### Finding the biaxial strain in the (0001) plane at which YScGaN3 (P3m1) reaches a target density

The aim was to find the biaxial strain in the (0001) plane that brings the density of YScGaN3 (P3m1) to 5.694 g/cm³, within a tolerance of 0.010 g/cm³, on the basis of PBE calculations carried out in VASP 6.6.1. Runs can be carried out only at -1.5, -0.75, 0, +0.75 and +1.5 %, with no intermediate settings.

We began at -1.5 %, which yields 5.802 g/cm³.

So far the value is too high. It is known that stretching a crystal usually lowers its density, and the search therefore continues with 0 %, for which we obtain 5.670 g/cm³.

The target thus lies between the results at -1.5 % and 0 %, so the next run was made at -0.75 %, between the two, giving 5.735 g/cm³.

No available setting reproduces 5.694 g/cm³ within the tolerance. The results for the neighbouring settings -0.75 % and 0 % enclose the target, and the one for 0 %, 5.670 g/cm³, comes closest. Interpolating linearly between them places the target at about -0.28 %.